The search covers 15 crystals of four elements. Its aim is an elastic constant C12 of 166.47 GPa, within 6.00 GPa. Each step is one calculation with SevenNet-0 in SevenNet 0.13.0. Earlier calculations provide the volume per atom for all candidates. The table gives them.

```
candidate    structure  volume per atom (Å³)
BaCaSn2O6       P4/mmm                  14.0
MgPbSeS            R3m                  23.8
NaLaTi2O6       P4/mmm                  12.0
Al2Ga4As3P3      P-4m2                  22.2
Al2Ga3InP6        P3m1                  21.7
ZrPbS2F2          P4mm                  17.4
CoNiCuRu         I-4m2                  11.9
Ce2NbVO8           I-4                  13.2
ZnIn4HgO8        F-43m                  14.1
SrTi2SnO6        Fm-3m                  12.3
Zr2HfCN2         P-3m1                  12.4
Li2ZnSnS4          I-4                  21.9
AlGaIn2Se6       P-6m2                  25.4
Tl2AgAuO4        P-6m2                  17.1
ZrHfVO6           P3m1                  10.5
```

Among crystals of four elements, a larger volume per atom mostly goes with a lower elastic constant C12. This rule comes from earlier results. It is used to pick the next candidate.

The calculation for ZnIn4HgO8 comes first. Its elastic constant C12 is 106.85 GPa. A result that is too low calls for a smaller volume per atom. The candidate ZrHfVO6 has 10.5 Å³. It yields 165.37 GPa. This crystal is the one that was looked for.